Target: in-plane stress of GeO2 (rutile) equal to −5.74 GPa ± 0.50 GPa, varying the biaxial strain in the (001) plane. Method: PET-OMat-S+D3(BJ), run in UPET 0.3.1. Calculations are available only at the following settings: -1.5, -0.75, +0.75 and +1.5 %.

The first run, at +1.5 %, gives 4.63 GPa. The setting −0.75 % is chosen next, since the value so far is too high and more stretching needs more tensile stress. The calculation at −0.75 % gives −2.68 GPa.

The linear estimate based on the last two runs is −1.69 %. At −1.5 %, the nearest setting available, the result is −5.58 GPa. The result lies within the tolerance, so the search ends here.